**Finding a crystal with a chosen effective electron mass among crystals that contain niobium**

For a set of 9 crystals that contain niobium, the task is to find one with an effective electron mass of 1.1 mₑ, within 0.1 mₑ. Candidates are calculated one by one with mBJ in VASP. The calculations used crystal structures that had been relaxed beforehand with PBEsol. For each candidate, the band gap was already available from earlier calculations:

| candidate | structure | band gap (eV) |
|---|---|---|
| NbTlO4 | Cmmm | 2.398 |
| ScNbO4 | Cmmm | 2.959 |
| NbInGe2O8 | I-4m2 | 4.076 |
| K2NbBiO6 | Fm-3m | 1.124 |
| Ba2ScNbO6 | Amm2 | 2.112 |
| Sc2TaNbO8 | Immm | 3.187 |
| KLiTaNbO6 | R3 | 3.700 |
| YNbO4 | Cmmm | 3.200 |
| Nb2O5 | C2/c | 3.315 |

The choice was guided by earlier results for crystals that contain niobium, among which those with a larger band gap mostly also have a larger effective electron mass.

For the first candidate, NbInGe2O8, the result is 2.4 mₑ.

This is too high, so a crystal with a smaller band gap is next: NbTlO4, whose band gap is 2.398 eV. It gives 0.4 mₑ.

A straight line through the last two results puts the target at a band gap of about 2.985 eV. Of the remaining candidates, ScNbO4 comes nearest (2.959 eV), and it gives 0.9 mₑ.

A linear estimate from the last two results points to a band gap of about 3.183 eV. The closest remaining candidate is Sc2TaNbO8, with 3.187 eV, which gives 1.1 mₑ.

The result matches the target of 1.1 mₑ within the tolerance, so this crystal is the one sought.